# Search over pressure for a prescribed lattice parameter c of Ge2SnTe3 (P4/mmm)

This section describes a search for the pressure at which the calculated lattice parameter c of Ge2SnTe3 (P4/mmm) equals 17.62 Å within 0.03 Å. All runs used PBEsol as implemented in VASP 6.6.1. Runs are available at 0, 2, 4, 6 and 8 GPa and at no other settings.

We began at 8 GPa, which yields 17.43 Å. The value obtained so far is too low. Since pressure usually shortens the lattice parameters, the next run was made at 4 GPa, which gives 17.73 Å. A straight line through the last two runs reaches the target at about 5.5 GPa. The nearest available setting is 6 GPa, which gives 17.56 Å. No available setting meets the tolerance. The target, 17.62 Å, lies between the results for the neighbouring settings 4 GPa and 6 GPa, of which 6 GPa comes closer, at 17.56 Å. Interpolating linearly between them places the target at approximately 5.3 GPa.